Which of 10 crystals of space group F-43m has a shear modulus of 78.4 GPa, within 4.0 GPa? We calculate the shear modulus for one candidate at a time with PBEsol in Quantum ESPRESSO. The following table gives the known volume per atom of the candidates. All values are from earlier calculations.

```
candidate   volume per atom (Å³)
MgZrAlIr                    16.3
CsRbNaScF6                  16.4
BaNaSrClO6                  12.3
Be5Pd                        8.8
Ni4SiGeO8                    9.5
MgZnAl4O8                    9.5
LiZrAlPd                    15.6
TiSi5N8                      8.7
TaNbRuW                     15.8
MgZnAl4Se8                  21.5
```

The search relies on a rule for crystals of space group F-43m. From earlier results, those with a larger volume per atom mostly show a lower shear modulus.

Candidate 1 is BaNaSrClO6, with a result of 54.2 GPa.

This falls short. The next candidate, Ni4SiGeO8, has a smaller volume per atom of 9.5 Å³. Its result is 79.6 GPa.

This is the one that was looked for. The search stops after two runs.